Calculations with SevenNet-0 in SevenNet 0.13.0 are used to find the biaxial strain in the (001) plane at which Li3TaTe4O12 (P1) has a volume per atom of 14.50 Å³, within 0.02 Å³. Runs are possible only at the following settings: -2.25, -1.5, -0.75 and 0 %.

A first run is made at 0 % and gives 14.78 Å³. The value obtained so far is too high. Since stretching a crystal usually gives it more volume, -0.75 % was run next, and 14.64 Å³ was obtained. A linear estimate from the last two runs places the target at about -1.50 %. The run is made at -1.5 %, the nearest available setting, and gives 14.50 Å³. With this, 14.50 Å³ is reached within the tolerance, and no further setting is tried.